This section determines the biaxial strain in the (0001) plane for which the band gap of ScInN2 (P3m1) is 1.326 eV within 0.050 eV. All runs use PBEsol in FLEUR. Runs are available at 0, +1.2, +2.4 and +3.6 % and at no intermediate or further settings.

At 0 %, the first calculation gives 1.466 eV. The first run used a setting at one end of the available range, and the result was too high. Only settings on one side are therefore left, and +2.4 % was run next. It gave 1.140 eV. A straight line through the last two runs reaches the target at about +1.0 %. The nearest available setting is +1.2 %, which gives 1.348 eV. Since this is close enough to 1.326 eV, the search is complete.